The band gap across crystals of space group R-3m and how to locate a target value

Here we search 12 crystals of space group R-3m for a band gap of 1.48 eV within 0.20 eV. We run r2SCAN calculations in Quantum ESPRESSO, one candidate after the other. The structures used here had already been relaxed with another method, PBE. The mean atomic mass of all candidates is known beforehand and is given in the table.

| candidate | mean atomic mass (u) |
|---|---|
| Mn2PI | 66.94 |
| Cs2O | 93.94 |
| Mn2PCl | 44.08 |
| BaMgC2O6 | 28.17 |
| Mg3Zn2O5 | 28.37 |
| TaV | 115.95 |
| La4HfTi3O14 | 50.08 |
| ZrTiN2 | 41.78 |
| TiS | 39.96 |
| CoRu | 80.00 |
| MgSiN2 | 20.10 |
| KYS2 | 48.03 |

The search is guided by a trend seen in earlier results for crystals of space group R-3m, where a higher mean atomic mass mostly goes with a smaller band gap.

We begin with KYS2, which gives 2.80 eV. Too high. We therefore choose Mn2PI, with a higher mean atomic mass of 66.94 u, and obtain 1.46 eV. So this crystal fits the target within the tolerance, and we stop here.